Screening indium-doped crystals for a given change in volume per atom

Using PBEsol in VASP, we calculate the change in volume per atom of 13 indium-doped crystals one by one until a value of 2.8 %, within 0.1 %, is found.

The distance to the site's neighbours of each candidate is known from earlier calculations and is listed below.

```json
[
  {"candidate": "KAlSiO4", "crystal structure": "P31c", "defect": "In-doped, cell of 42 atoms", "mean distance to neighbours (Å)": 2.009},
  {"candidate": "TaSiC2", "crystal structure": "P3m1", "defect": "In-doped, cell of 48 atoms", "mean distance to neighbours (Å)": 2.213},
  {"candidate": "Mg3BiSb", "crystal structure": "P3m1", "defect": "In-doped, −0.8% biaxial strain in the (0001) plane, cell of 30 atoms", "mean distance to neighbours (Å)": 3.171},
  {"candidate": "Al2CdSe4", "crystal structure": "I4_1/amd", "defect": "In-doped, cell of 28 atoms", "mean distance to neighbours (Å)": 2.625},
  {"candidate": "Si5SnC6", "crystal structure": "Cm", "defect": "In-doped, cell of 36 atoms", "mean distance to neighbours (Å)": 2.174},
  {"candidate": "MgAg2SnTe4", "crystal structure": "I-42m", "defect": "In-doped, cell of 40 atoms", "mean distance to neighbours (Å)": 2.839},
  {"candidate": "Mg5Pb", "crystal structure": "P-62m", "defect": "In-doped, cell of 36 atoms", "mean distance to neighbours (Å)": 3.219},
  {"candidate": "Li3Ga2Ag3", "crystal structure": "P-6m2", "defect": "In-doped, cell of 24 atoms", "mean distance to neighbours (Å)": 2.867},
  {"candidate": "ScAl2GaO6", "crystal structure": "R3", "defect": "In-doped, cell of 40 atoms", "mean distance to neighbours (Å)": 2.156},
  {"candidate": "Al2SiO5", "crystal structure": "Pnma", "defect": "In-doped, cell of 32 atoms", "mean distance to neighbours (Å)": 1.993},
  {"candidate": "Cu2AuSn3", "crystal structure": "P6_3/mmc", "defect": "In-doped, cell of 36 atoms", "mean distance to neighbours (Å)": 2.763},
  {"candidate": "Ge3N4", "crystal structure": "Fd-3m", "defect": "In-doped, cell of 28 atoms", "mean distance to neighbours (Å)": 2.068},
  {"candidate": "GaAlAs2", "crystal structure": "R3m", "defect": "In-doped, cell of 28 atoms", "mean distance to neighbours (Å)": 2.600}
]
```

The choice of candidates follows a trend from earlier results for indium-doped crystals: a larger distance to the site's neighbours mostly comes with a smaller change in volume per atom. In-doped Ge3N4 is calculated first and gives a change in volume per atom of 3.4 %. This is above the target, so a crystal with a larger distance to the site's neighbours is next: In-doped TaSiC2, with 2.213 Å. It gives 0.5 %. The linear estimate from the last two results places the target near a distance to the site's neighbours of 2.098 Å. The closest remaining candidate is In-doped ScAl2GaO6, at 2.156 Å, which yields 1.5 %. No untried candidate has a distance to the site's neighbours in the interval from 2.068 Å to 2.156 Å, which is where the results and the search rule locate the wanted crystal. The search therefore stops here. The nearest result was that of In-doped Ge3N4, 3.4 %.